### Sr2In2O5 (Ima2): finding the strain along [100] under uniaxial stress that gives the wanted volume per atom

Question: at which strain along [100] under uniaxial stress does the volume per atom of Sr2In2O5 (Ima2) reach 15.452 Å³, within 0.007 Å³? Calculations with PBEsol in VASP are used to find out. Runs can be done only at -0.8, 0, +0.8 and +1.6 %.

Run 1, at 0 %, yields 15.499 Å³.

Current value too high. As stretching a crystal usually gives it more volume, -0.8 % is the setting to try now. It gives 15.455 Å³.

That is within the tolerance of the target, so the search stops here.